One by one, 9 crystals of space group Pmm2 are calculated with AM05 in SIESTA, with the goal of finding a density of states near the Fermi level of 0.137 states/eV per atom within 0.006 states/eV per atom. Structural relaxation had been carried out beforehand with r2SCAN, and these structures were used without change.

The following table gives the mean atomic mass, already available for all candidates.

| candidate | mean atomic mass (u) |
|---|---|
| InCu6Bi | 88.1 |
| Cu4Ag3Pt | 96.6 |
| InNi3Au3Sn | 125.1 |
| ZnCu6Bi | 82.0 |
| Al4SbAs2N | 49.2 |
| AlCu6Bi | 77.2 |
| In4SbAs2N | 93.1 |
| Ga4SbAs2N | 70.6 |
| GaCu6Bi | 82.5 |

Within crystals of space group Pmm2, earlier results link a higher mean atomic mass to a higher density of states near the Fermi level in most cases, which offers a guide for the search.

For ZnCu6Bi, the first candidate, the calculated density of states near the Fermi level is 0.271 states/eV per atom.

This is too high, so a crystal with a lower mean atomic mass is chosen next: Ga4SbAs2N, with a mean atomic mass of 70.6 u. It gives 0.134 states/eV per atom.

The search thus ends with this crystal, which matches the target of 0.137 states/eV per atom within the tolerance. In total it took two runs.